Searching over biaxial strain in the (0001) plane for a target minimum direct gap in WSeS (P-3m1)

For WSeS (P-3m1), we look for the biaxial strain in the (0001) plane that gives a minimum direct gap of 1.72 eV (within 0.03 eV). Calculations with GFN1-xTB in tblite will tell us. Our choice is limited to -2.4, -1.2, 0, +1.2 and +2.4 %. Any other setting is outside what we can compute.

We start at 0 %. The result is 2.07 eV. That is too high. One run does not tell us which way to go. So we make a second run, at +2.4 %. It gives 1.71 eV. That meets the tolerance. No further runs are needed. For the exact target of 1.72 eV, interpolation between the runs gives about +2.33 %.